Target: a formation energy of -0.2914 eV/atom, within 0.0400 eV/atom, among 9 crystals with the half-Heusler structure that contain antimony. Candidates are computed one by one using HSE06 in VASP.

The table lists the volume per atom of each candidate, taken from earlier calculations.

```
candidate  volume per atom (Å³)
MgCuSb                   19.879
MgAgSb                   23.004
LiMgSb                   21.012
TiIrSb                   18.968
MgInSb                   29.360
NbRuSb                   19.102
HfIrSb                   20.531
ZrIrSb                   20.850
MgAuSb                   22.521
```

Following earlier results for crystals with the half-Heusler structure that contain antimony, in which a larger volume per atom mostly came with a higher formation energy, the choice is made accordingly.

The first candidate is LiMgSb, with a formation energy of -0.4428 eV/atom. Too low. Next is MgAuSb, with the larger volume per atom of 22.521 Å³, giving -0.4803 eV/atom. With MgAuSb, the value went the wrong way, which shows that the volume per atom is not the only factor. We go on. Since the value is too low, we pick MgAgSb with its larger volume per atom (23.004 Å³) and obtain -0.2798 eV/atom. The target, -0.2914 eV/atom, is met within tolerance, so the search ends with this crystal after three runs.